Which of 11 crystals that contain zinc has a band gap of 1.70 eV, within 0.09 eV? To find out, we run PBE calculations in GPAW, one candidate per run. For the structures, we used ones already relaxed with PBEsol, a separate method from the one used here. Each candidate comes with a known mean atomic mass:

```
candidate,structure,mean atomic mass (u)
Mg2ZnHgS4,Cm,55
MgZn3S4,P3m1,44
ScZn2Al3O8,R-3m,27
Zn3Se2S,P-3m1,64
ZnCu2GeS4,Pmn2_1,49
TiZnCu2S4,Pmn2_1,46
ZnCdAsCl,P-6m2,72
HfZn2,cubic Laves,103
ZnAu,CsCl type,131
Mg2ZnCdTe4,Pm,92
Mg2Zn3CdSe6,P3m1,69
```

Because earlier results for crystals that contain zinc show a higher mean atomic mass mostly paired with a smaller band gap, the mean atomic mass guides which candidate to try.

The search opens with ZnCdAsCl, with a band gap of 0.00 eV. Below the target. Next is ScZn2Al3O8, whose mean atomic mass is lower at 27 u, giving 3.65 eV. A straight line through the last two results puts the target at a mean atomic mass of about 51 u. Of the candidates left, ZnCu2GeS4 is nearest, at 49 u, and gives 0.54 eV. If the change between the last two results were linear, the target would sit at a mean atomic mass of about 41 u. Among those left, MgZn3S4 is closest at 44 u. It gives 2.35 eV. The result exceeds the target, and the search turns to a higher mean atomic mass. The choice is TiZnCu2S4, at 46 u, which yields 0.89 eV. So this is where the search ends up after five runs. From the results so far and the rule we used to steer it, the crystal we want should have a mean atomic mass between 44 u and 46 u, with 1.70 eV as the goal. None of the candidates we haven't tried yet falls inside that range. The closest result was for MgZn3S4, at 2.35 eV.